**Which of the crystals that contain zinc comes closest to the wanted band gap**

Among 10 crystals that contain zinc, one is sought whose band gap equals 2.0 eV to within 0.1 eV. Candidates are calculated one by one with HSEsol in the unnamed code. Prior to the calculations, each structure was relaxed using PBEsol. The mean atomic mass of each candidate is already known and is listed below.

| candidate | mean atomic mass (u) |
|---|---|
| MgZn3O4 (P4/mmm) | 36 |
| ZnSnP2 (I-42d) | 62 |
| Zn3Cd2SeS4 (R3m) | 63 |
| Zn2TeSe (P2) | 84 |
| ZnCd2Te3 (Cm) | 112 |
| Zn5CdO6 (P3m1) | 45 |
| Mg3ZnO4 (Pm-3m) | 25 |
| BaSrZn2S2O2 (Amm2) | 56 |
| Zn5TeSe4 (I-4m2) | 77 |
| Zn3SeS2 (Imm2) | 57 |

Among crystals that contain zinc, a higher mean atomic mass has mostly gone with a smaller band gap in earlier results. The choice of candidates follows this. The calculation for BaSrZn2S2O2, the first candidate, yields 3.3 eV. A value above the target calls for a higher mean atomic mass. The choice is Zn2TeSe, whose mean atomic mass is 84 u, and its result is 1.3 eV. By a linear estimate from the last two results, the target corresponds to a mean atomic mass near 74 u. Zn5TeSe4, with 77 u, is the closest remaining candidate and gives 2.0 eV. The search is complete. This crystal is the one that was looked for.